At which biaxial strain in the (001) plane does the density of Li6MoSiO8 (Pm) come to 2.821 g/cm³, within 0.008 g/cm³? We answer this with PBE calculations in CP2K 2026.2. Only the following settings can be computed: -1.5, 0, +1.5 and +3 %.

First run: at +1.5 %, the value is 2.708 g/cm³.

The value so far is too low. We know that stretching a crystal usually lowers its density. The next setting is therefore -1.5 %. It gives 2.822 g/cm³.

This is within the tolerance. The search ends.